# Finding the share of Ga replaced by Al that gives GaInN2 (R3m) a chosen mean nearest-neighbour distance

Using PET-OMAD-S in UPET, I searched for the share of Ga replaced by Al at which GaInN2 (R3m) has a mean nearest-neighbour distance of 1.953 Å, with a tolerance of 0.002 Å. For this part of the report, the only settings that could be modelled were 0, 33.3, 66.7 and 100 %.

Starting at 33.3 % gives a value of 1.969 Å. Since this is too high and a single run gives no direction, a second run followed at 100 %, giving 1.953 Å. This is within the tolerance, so the search ended here.